The density as a search criterion across crystals that contain cadmium

We look among 13 crystals that contain cadmium for one with a density of 6.421 g/cm³, within 0.060 g/cm³. The density is calculated for one candidate at a time, with MACE-MPA-0+D3(BJ) in MACE 0.3.16. For each candidate, the known mean atomic mass is given below.

| candidate | structure | mean atomic mass (u) |
|---|---|---|
| Cs2CdSeSO6 | R3m | 53.20 |
| Sc2CdSnO6 | P-3m1 | 41.70 |
| Zn3Cd2HgS6 | P3m1 | 67.83 |
| CdZnS2 | R3m | 60.48 |
| Zn2CdHgSe3S | Pm | 89.09 |
| Mg2Zn3CdO6 | Cm | 37.76 |
| CsCdN3O6 | R3 | 34.85 |
| MgCdSe2 | P3m1 | 73.66 |
| CdHgSeS | P3m1 | 106.01 |
| Cd4Hg2SeS5 | P3m1 | 90.84 |
| CdHg3I2Br6 | Pmm2 | 120.62 |
| MgZn4Cd3O8 | P3m1 | 46.94 |
| Cd4TeS3 | P-43m | 84.18 |

Earlier results for crystals that contain cadmium show that a higher mean atomic mass mostly goes with a higher density. This guides the choice.

First, Cs2CdSeSO6: the density is 4.763 g/cm³.

Since this is too low, a crystal with a higher mean atomic mass is taken next: CdHgSeS, with a mean atomic mass of 106.01 u, which gives 6.415 g/cm³.

The result is close enough to 6.421 g/cm³, so this is the crystal looked for.